**Picking a crystal by its minimum direct gap from crystals of four elements**

The task: among 12 crystals of four elements, find one with a minimum direct gap of 3.1 eV, within 0.1 eV. Each candidate takes a PBE calculation in CP2K 2026.2, run one after another. The crystal structures were relaxed beforehand with another method, rVV10.

For guidance we use the mean atomic mass, which is known for all candidates:

```
candidate   structure  mean atomic mass (u)
Ge4PbTe4S         R3m                 104.0
WMoSe3S          P3m1                  91.5
TaPb2BiO6        Pmm2                  90.0
HfCdGe2O5        P3m1                  57.4
Ba2TaBiO6        Pmm2                  76.1
W3MoTeSe7          Cm                 110.7
WMo3Te3Se5       P3m1                 104.1
LaTaPb2O6        Pmm2                  83.0
Pt3SnSe4S4       P2/m                  95.7
BiSbAs2O8          Pm                  50.7
Sr2TaBiO6        Pmm2                  66.1
TaSn2BiO6        Pmm2                  72.3
```

Earlier results show a rule for crystals of four elements: if the mean atomic mass is higher, the minimum direct gap is mostly smaller. The choice follows this rule. Candidate one is TaSn2BiO6, and its minimum direct gap is 1.7 eV. The result is below the target, so we move to a lower mean atomic mass. The crystal HfCdGe2O5, at 57.4 u, gives 0.3 eV. Against the rule of thumb, HfCdGe2O5 took us away from the target. The mean atomic mass alone does not decide the result, so the search goes on. Since the value is too low, the next candidate has a lower mean atomic mass: BiSbAs2O8 with 50.7 u, giving 3.1 eV. That is close enough to the target of 3.1 eV, so this crystal is the answer.